### Pressure as a control parameter for the lattice parameter a of GaB5P3N3 (Amm2)

For GaB5P3N3 (Amm2), the pressure is varied until the lattice parameter a comes within 0.010 Å of 6.422 Å, with each setting calculated in VASP at the PBE+D3(BJ) level. Calculations can be performed only at 0, 0.5, 1 and 1.5 GPa.

A first calculation at 1 GPa yields 6.500 Å. The next setting is 1.5 GPa, since the value so far is too high and pressure usually shortens the lattice parameters. The run with 1.5 GPa returns 6.418 Å.

With this result inside the tolerance, the search is complete after two runs. If the results are interpolated, a value of exactly 6.422 Å corresponds to a setting of about 1.476 GPa.